Our question: which of 10 crystals that contain manganese has a formation energy of −1.914 eV/atom, within 0.070 eV/atom? We calculate the formation energy for one candidate at a time, with PBEsol in GPAW 26.7.0. The mean atomic mass needs no new calculation. Here are the known values for all candidates.

| candidate | mean atomic mass (u) |
|---|---|
| MnAl4Ni3 (P4/mmm) | 42.37 |
| YMn2GeC (Cmcm) | 56.68 |
| V3Mn3SnPb (P-6m2) | 80.44 |
| MnCoGe2 (C2/m) | 64.78 |
| MnNi6Pt (Pmm2) | 75.27 |
| KNaMnF4 (I4mm) | 27.57 |
| MnNi2Sn (Heusler) | 72.76 |
| MnCoF4 (Cmmm) | 31.64 |
| Mn2CuAgP2 (Pmm2) | 57.21 |
| VMnBi2Br2 (Pm) | 113.94 |

Among crystals that contain manganese, a higher mean atomic mass mostly goes with a higher formation energy. This guides our choice.

Our first calculation is for MnAl4Ni3. It gives −0.560 eV/atom. Too high, so the next pick has a lower mean atomic mass. That is KNaMnF4, at 27.57 u, and it comes out at −2.454 eV/atom. Fit a straight line to the last two points. The target falls at a mean atomic mass of roughly 31.79 u. We pick MnCoF4 (31.64 u), the nearest one left. We get −1.867 eV/atom. We have found the crystal we were looking for. The search is over.